At which share of Cd replaced by Hg does the volume per atom of CdTe (zinc blende) come to 33.643 Å³, within 0.020 Å³? Calculations with LDA in CP2K answer the question. The data set contains runs at 0, 25, 50, 75 and 100 % only.

At 50 %, the first calculation yields 33.771 Å³. The value lies above the target. A single run cannot tell the direction, so we try 0 % next and obtain 33.553 Å³.

Drawing a straight line through the last two results, we expect the target at about 21 %. The run at 25 %, the nearest option, yields 33.640 Å³. This lies within the tolerance, so the search stops.